To identify, among 10 crystals of space group P4/mmm, a crystal with a mean nearest-neighbour distance of 2.586 Å to within 0.030 Å, PBEsol calculations in GPAW 26.7.0 are carried out for one candidate after another. The table below gives the mean atomic mass of each candidate, which is known in advance.

| candidate | mean atomic mass (u) |
|---|---|
| TiCuRu2 | 78.4 |
| Ce2AlBiO6 | 61.2 |
| Mn2Co2N | 48.3 |
| K2PtCl4 | 59.3 |
| TaAu | 189.0 |
| Al2PtW | 108.2 |
| Mn3Zn4W | 76.3 |
| Sr2ScTaO6 | 49.7 |
| ZrTiSe4 | 75.8 |
| Co7Cu | 59.5 |

In earlier results for crystals of space group P4/mmm, the mean atomic masses and mean nearest-neighbour distances have mostly risen together, a higher mean atomic mass usually meaning a larger mean nearest-neighbour distance. The selection follows this pattern. The first candidate is Al2PtW, whose mean nearest-neighbour distance comes out at 2.663 Å. The value lies above the target, and TiCuRu2, whose mean atomic mass of 78.4 u is lower, is tried next. The result is 2.578 Å. The result agrees with the target of 2.586 Å to within the tolerance, so this crystal is the one required.